### Finding the pressure that gives FeSi (P2_13) a chosen volume per atom

We want to find the pressure at which FeSi (P2_13) has a volume per atom of 10.45 Å³, give or take 0.01 Å³. To get there we run PBEsol calculations in VASP 6.6.1. Keep in mind that runs are possible only at 0, 1.5, 3, 4.5 and 6 GPa, and at no other setting.

Starting at 0 GPa, we get 10.69 Å³. The result is too high. It helps to recall that pressure lowers the volume per atom. Following that, we try 1.5 GPa, which gives 10.63 Å³. From the last two runs, a linear estimate says about 6.0 GPa. We go to 6 GPa, as close as we can get, and the result is 10.44 Å³. That is within the tolerance, and the search stops after three runs.